## Selecting from crystals that contain silver by mean nearest-neighbour distance

The search covers 9 crystals that contain silver, and ends when a candidate with a mean nearest-neighbour distance of 2.92 Å, within 0.01 Å, is found. Each TM calculation is done in VASP 6.6.1. The table below gives the known mean atomic mass of every candidate.

| candidate | mean atomic mass (u) |
|---|---|
| Ag12W (Im-3) | 113.7 |
| MgAgSb (half-Heusler) | 84.6 |
| BaSrAgSbO6 (I-4) | 55.1 |
| NbCo2Ag (Heusler) | 79.7 |
| Ag2HgSnSe2S2 (Fmm2) | 94.6 |
| Ag3Sn (Pmmn) | 110.6 |
| CaAg2Ge2 (I4/mmm) | 80.2 |
| Cu3Ag (Cmmm) | 74.6 |
| InAgS2 (I-42d) | 71.7 |

For crystals that contain silver, previous results suggest that the mean nearest-neighbour distance is mostly larger when the mean atomic mass is higher, and the candidates are chosen with this in mind.

The search starts with InAgS2, which gives 2.49 Å. Since this lies below the target, the next candidate is Ag3Sn, with a higher mean atomic mass of 110.6 u. It gives 2.92 Å. This is the crystal that matches 2.92 Å, so the search finishes here.